**Finding the shear strain between [110] and [001] that gives YZr4O10 (I4/m) the wanted mean nearest-neighbour distance**

Calculations with PET-OMat-S in UPET were used to determine the shear strain between [110] and [001] for which YZr4O10 (I4/m) reaches a mean nearest-neighbour distance of 2.11 Å, within 0.01 Å. The available runs are restricted to 0, +1.5, +3 and +4.5 %, and intermediate settings were not computed.

A first calculation at 0 % yields 2.22 Å. With the first run at an extreme setting giving too high a value, there was only one way to go, and +3 % was run next, giving 2.20 Å. The change was in the right direction but too small, and the next run, at +4.5 %, goes further. It gives 2.12 Å. With this the target of 2.11 Å is met within the tolerance, and the search is complete.